Searching crystals that contain zinc for a target volume per atom

For 11 crystals that contain zinc, a volume per atom of 27.00 Å³ is sought, within 0.70 Å³. One candidate at a time is calculated, using SevenNet-l3i5 in SevenNet 0.13.0.

For each candidate, the mean atomic mass is known in advance. The values are as follows.

| candidate | structure | mean atomic mass (u) |
|---|---|---|
| ZnAlAuO4 | R3m | 50 |
| La2TiZnO6 | Fm-3m | 49 |
| MgZnGe4O10 | Amm2 | 34 |
| ZnPb5Se2S4 | C2/m | 116 |
| MgScZnAl3O8 | R3m | 25 |
| ZnHgPb6Se8 | P2/m | 134 |
| ZnCdH4 | Cmmm | 30 |
| Mg2ZnSiO5 | Cmme | 25 |
| CaZn2O3 | C2 | 36 |
| ZnCu2O3 | P-3m1 | 40 |
| MgZn2CdO4 | Amm2 | 41 |

Among crystals that contain zinc, a higher mean atomic mass has mostly been found together with a larger volume per atom. The choice of candidates is guided by this. The first candidate is MgZn2CdO4. Its volume per atom comes out as 14.06 Å³. This is too low. So a crystal with a higher mean atomic mass is taken next: ZnPb5Se2S4, with 116 u. It gives 27.14 Å³. This crystal is accordingly the one looked for, and no further crystals are examined.